HfWO5 (Pmn2_1): reaching a set mean nearest-neighbour distance by adjusting biaxial strain in the (100) plane

The question for HfWO5 (Pmn2_1) is at which biaxial strain in the (100) plane its mean nearest-neighbour distance reaches 1.8990 Å, within 0.0007 Å. I am answering it with r2SCAN calculations in VASP 6.6.1. My runs are restricted to -1, 0, +1 and +2 %.

At 0 % I get 1.8887 Å.

The value so far was too low. Since stretching a crystal usually moves its atoms apart, I moved to +1 %, on the side this points to, and obtained 1.8934 Å.

On a linear estimate through the last two runs, the target lies at about +2.2 %. I used +2 %, the nearest available, and obtained 1.8985 Å.

With that, the target of 1.8990 Å is met within the tolerance, after three runs in total.